### Picking, from crystals that contain hafnium, a crystal with a chosen mean nearest-neighbour distance

We are given 16 crystals that contain hafnium and need one with a mean nearest-neighbour distance of 2.8626 Å, to within 0.0400 Å. Candidates are calculated one by one using PBEsol in GPAW. The candidates, with their known mean atomic mass, are:

| candidate | structure | mean atomic mass (u) |
|---|---|---|
| Sr4ZrHf2TiO12 | P4/m | 51.93 |
| HfTiSiSnO8 | Pmmm | 41.76 |
| Zr5HfN6 | P-6m2 | 59.89 |
| HfN | zinc blende | 96.25 |
| HfSnS4 | P-4m2 | 70.91 |
| HfTi3 | P-6m2 | 80.52 |
| ZrHf3Si4Se2S2 | I4mm | 80.09 |
| MgHfTiO5 | C2/m | 41.33 |
| HfSiSn2O8 | C2/m | 47.67 |
| HfSiO4 | I-4m2 | 45.10 |
| ZrHf3Si6Ge2 | C2 | 78.37 |
| HfTe2 | CdI2 type | 144.56 |
| HfNbWC3 | P3m1 | 81.88 |
| ZrHfPb2O6 | Amm2 | 78.01 |
| Hf5Nb3C8 | P4mm | 79.20 |
| Hf4ZnAl2Ga4Ag | P-1 | 101.67 |

Since earlier results for crystals that contain hafnium show that a higher mean atomic mass mostly comes with a larger mean nearest-neighbour distance, the mean atomic mass serves as a guide.

We begin with Hf4ZnAl2Ga4Ag and obtain 2.7285 Å. Too low, then. Next is HfTe2, whose mean atomic mass of 144.56 u is higher, and it yields 2.8606 Å. Since this crystal meets the target, the search is complete after two runs.